### Setting the uniaxial stress of Au5Sn (R32) through the choice of strain along [11-20] under uniaxial stress

Target: a uniaxial stress of 0.53 GPa for Au5Sn (R32), give or take 0.10 GPa. The setting to find is the strain along [11-20] under uniaxial stress. Calculations are done with PBE in VASP. The available settings are -2, -1, +1 and +2 %. There are no runs at any other setting.

The first run is at −2 % and gives −1.10 GPa. We know that more stretching needs more tensile stress. With the current value too low, that points to −1 %, and the run there gives −0.53 GPa.

On a straight line through the last two results, the target sits at about +0.9 %. At +1 %, the nearest setting, we get 0.48 GPa. That is close enough to 0.53 GPa, within the tolerance, so the search ends after three runs.